Which of these 12 crystals that contain tellurium reaches a minimum direct gap of 0.471 eV, within 0.100 eV? Candidates are calculated singly with HSEsol in VASP. The geometries come from an earlier relaxation with another method, PBEsol.

The candidates, with their known mean atomic mass:

```json
[
  {"candidate": "Cd2TeS", "structure": "P3m1", "mean atomic mass (u)": 96},
  {"candidate": "Zn5TeS4", "structure": "I-4m2", "mean atomic mass (u)": 58},
  {"candidate": "ZnCdHgTe3", "structure": "P3m1", "mean atomic mass (u)": 127},
  {"candidate": "Mg2TeS", "structure": "P3m1", "mean atomic mass (u)": 52},
  {"candidate": "CdHg2Te3", "structure": "P3m1", "mean atomic mass (u)": 149},
  {"candidate": "Ge5Te2Se2S", "structure": "Cm", "mean atomic mass (u)": 81},
  {"candidate": "Zn6TeSeS4", "structure": "P3m1", "mean atomic mass (u)": 61},
  {"candidate": "MgHgTeSe", "structure": "Pmm2", "mean atomic mass (u)": 108},
  {"candidate": "MgTe", "structure": "wurtzite", "mean atomic mass (u)": 76},
  {"candidate": "NaYbTe2", "structure": "R-3m", "mean atomic mass (u)": 113},
  {"candidate": "Pb2TeSe", "structure": "P-4m2", "mean atomic mass (u)": 155},
  {"candidate": "CdHgTeSe", "structure": "Pmm2", "mean atomic mass (u)": 130}
]
```

For crystals that contain tellurium, earlier results show that those with a higher mean atomic mass mostly have a smaller minimum direct gap, so the choice follows mean atomic mass.

First, Mg2TeS. Its minimum direct gap comes out as 2.352 eV.

Too high, so the next pick has a higher mean atomic mass: MgHgTeSe, 108 u, giving 1.156 eV.

A straight line through the last two results puts the target at a mean atomic mass of about 140 u. Of the crystals left, CdHg2Te3 comes nearest (149 u), and it gives 0.234 eV.

Linear estimate from the last two results: a mean atomic mass of about 138 u. The closest remaining candidate is CdHgTeSe, at 130 u. It gives 0.426 eV.

This is the crystal sought, found after four runs.